# Looking through crystals of space group P-4m2 for the right isotopically pure lattice thermal conductivity at 300 K

Which of 10 crystals of space group P-4m2 has an isotopically pure lattice thermal conductivity at 300 K of 12.22 W/(m K), to within 0.50 W/(m K)? We calculate the isotopically pure lattice thermal conductivity at 300 K for one candidate at a time, using r2SCAN in the unnamed plane-wave code.

The table below lists the mean atomic mass of each candidate, which is already known.

| candidate | mean atomic mass (u) |
|---|---|
| HgZnTe2 | 130 |
| Zn3CdSe4 | 78 |
| Zn4Te3Se | 90 |
| Zn3CdS4 | 55 |
| AlGaIn2Sb4 | 102 |
| Zn3CdO4 | 47 |
| ZnCdO2 | 52 |
| Cd2TeS | 96 |
| InCuSe2 | 84 |
| Mg4Te3Se | 70 |

Among crystals of space group P-4m2, a higher mean atomic mass has mostly gone with a lower isotopically pure lattice thermal conductivity at 300 K in earlier results, and this helps us decide what to try next.

The first candidate is InCuSe2. Its isotopically pure lattice thermal conductivity at 300 K comes out as 8.01 W/(m K).

We are below the target, so we go to Mg4Te3Se, whose mean atomic mass is lower at 70 u. This gives 12.35 W/(m K).

This lies within the tolerance, so we have found our crystal after two runs.